I searched for the biaxial strain in the (001) plane at which the minimum direct gap of YInN2 (P4/nmm) comes to 0.73 eV, with a tolerance of 0.01 eV, running PBEsol in VASP. Keep in mind that I can only compute at -0.75, 0, +0.75 and +1.5 %.

First I tried 0 %. That gives 0.67 eV.

That falls short of the target. With only one run the direction is unknown, so I checked +1.5 %, which gives 0.73 eV. That falls inside the tolerance, and the search took two runs in total.